Screening of crystals that contain tin for a target value of maximum zone-centre phonon frequency without LO shift

The aim is to identify which of 12 crystals that contain tin has a maximum zone-centre phonon frequency without LO shift of 477 cm⁻¹, within 9 cm⁻¹. The maximum zone-centre phonon frequency without LO shift is calculated for one candidate at a time with GFN1-xTB in tblite.

The table below lists the bulk modulus of the candidates, as determined in earlier calculations.

| candidate | structure | bulk modulus (GPa) |
|---|---|---|
| Si5Sn3 | R3m | 66 |
| Si6GeSn3 | R3m | 69 |
| Si2Ge7Sn | R3m | 68 |
| Si7Sn | P-4m2 | 81 |
| GeSn | zinc blende | 65 |
| Ge4Sn | R3m | 66 |
| SiGe4Sn5 | R3m | 61 |
| Si5GeSn2 | Cmm2 | 71 |
| Si5Sn | P31m | 80 |
| Si5Sn2Pb | Cm | 54 |
| Si3Sn | Fmm2 | 76 |
| SiGe6Sn3 | R3m | 66 |

For crystals that contain tin, earlier results indicate that the maximum zone-centre phonon frequency without LO shift is mostly higher where the bulk modulus is higher. The candidates are chosen on this basis. A first calculation for Si6GeSn3 gave a maximum zone-centre phonon frequency without LO shift of 451 cm⁻¹. Being below the target, the result points to a higher bulk modulus. For Si5GeSn2 (bulk modulus 71 GPa), the calculation gave 467 cm⁻¹. As the last result is too low, Si3Sn, with a higher bulk modulus (76 GPa), was calculated next and gave 474 cm⁻¹. This crystal reproduces 477 cm⁻¹ within the tolerance and is therefore the one that was looked for.